## Target change in volume per atom: a search through point defects in crystals that contain strontium

Aim of this series: pick out, from 12 point defects in crystals that contain strontium, a crystal with a change in volume per atom of 2.5 % within 0.2 %, calculating one candidate at a time with PBEsol in SIESTA 5.4.2. Known from previous calculations, the distance to the site's neighbours of the candidates was as follows.

```
candidate,crystal structure,defect,mean distance to neighbours (Å)
SrWO4,I4_1/a,12.5% N,1.855
BaSrHf2O6,Cmmm,8.33% N,2.130
BaSrNb2O6,P4/mmm,16.7% F,2.060
Sr2RuSnO6,I4/m,16.7% N,1.991
BaSrSi4,P2/m,"K-doped, cell of 24 atoms",3.226
Sr2HfRuO6,I4/m,16.7% N,1.986
SrLi2,cubic Laves,"La-doped, cell of 48 atoms",3.711
Ba2SrZr3O9,P4/mmm,"La-doped, cell of 30 atoms",2.880
SrLiIn3P4,P-43m,8.33% Cd,2.623
SrAg2,Imma,25% La,3.507
Sr2AsH,P4/mmm,"Ge-doped, −1% biaxial strain in the (001) plane, cell of 32 atoms",3.224
Sr3SiO,Pnma,12.5% P,2.781
```

Among point defects in crystals that contain strontium, a larger distance to the site's neighbours had mostly gone with a smaller change in volume per atom in earlier results. The search was steered by this. A first calculation on SrAg2 with 25% La gave a change in volume per atom of -1.3 %. Result too low. Moved to a smaller distance to the site's neighbours with BaSrNb2O6 with 16.7% F (2.060 Å): 2.5 %. That matched the target of 2.5 % within the tolerance, and the search among crystals stopped here.